The aim is to find the strain along [110] under uniaxial stress that gives TiAl (P4/mmm) a mean nearest-neighbour distance of 2.8080 Å, to within 0.0010 Å. We run calculations with PBEsol in VASP 6.6.1 to find it. The runs are limited to -1, 0, +1 and +2 %.

At 0 %, the first run gives 2.7933 Å.

It is known that stretching a crystal usually moves its atoms apart. The current value is too low, so the next setting was +1 %. This run gave 2.8021 Å.

A linear estimate from the last two runs gives about +1.7 %. The closest setting we have is +2 %. The run there gives 2.8075 Å.

This result is within the tolerance. The search took three runs in total.

The table below lists all runs in the order they were made.

```
strain (%),mean nearest-neighbour distance (Å)
0,2.7933
1,2.8021
2,2.8075
```